Task: find the share of Sn replaced by Ge at which the lattice parameter a of SrCaSn (Pnma) reaches 8.216 Å, within 0.010 Å. Calculations use PBEsol in GPAW. Calculations are restricted to the settings 0, 25, 50, 75 and 100 %.

Starting at 100 %, the result is 8.030 Å. Setting 75 % was chosen next. The first run, at the end of the available range, had given a value below the target, which leaves only settings on one side. The run with 75 % gives 8.108 Å. The last two runs, joined by a straight line, point to roughly 40 %. Run at 50 %: 8.177 Å. Fitting a straight line to the last two results puts the target near 36 %. A run at 25 %, the nearest available setting, yields 8.247 Å. Neither 25 % nor 50 % gives a result within tolerance, although the target of 8.216 Å lies between them and no setting exists in between. The better of the two is 25 %, at 8.247 Å. A linear estimate places the target at approximately 36 %.